At which biaxial strain in the (0001) plane does the phonon-limited electron mobility at 300 K of Zr2SN2 (P-3m1) reach 222.9 cm²/(V s), within 2.0 cm²/(V s)? Calculations with PBEsol in Quantum ESPRESSO 7.5 answer this. For the mobility, the bands were fitted to HSE06 in VASP, and the electron–phonon couplings come from a GGA in Quantum ESPRESSO. The available settings are limited to -1, 0, +1 and +2 %.

The first run, at 0 %, gives 206.2 cm²/(V s).

This is too low, and one run does not show which way to go. A second run at +2 % gives 180.0 cm²/(V s).

By a straight line through the two latest values, the target lies at about −1.3 %. At −1 %, the nearest setting, the result is 223.7 cm²/(V s).

This lies within the tolerance of the target, so the search ends.